## Choosing the biaxial strain in the (0001) plane for a desired minimum direct gap in Al2SbAs (R3m)

Using mBJ as run in VASP, calculations are performed for Al2SbAs (R3m) at several values of the biaxial strain in the (0001) plane until its minimum direct gap lies within 0.01 eV of 1.10 eV. The geometries were taken from an earlier relaxation with PBE. Only the settings -1.5, 0, +0.75 and +1.5 % are available for the runs.

Starting at 0 %, the calculation returns 1.03 eV.

The value lies below the target. Since one run alone does not indicate the direction to take, a second calculation is done at +0.75 %, which gives 0.99 eV.

A straight line through the last two results reaches the target at about −1.31 %. The nearest available setting is −1.5 %, which gives 1.09 eV.

This run, at −1.5 %, reaches the target with 1.09 eV, and the search concludes after three runs.

Each of the runs mentioned above is listed in the table that follows, in the order of calculation.

\begin{tabular}{lr}
\hline
strain (\%) & minimum direct gap (eV) \\
\hline
0 & 1.03 \\
0.75 & 0.99 \\
-1.5 & 1.09 \\
\hline
\end{tabular}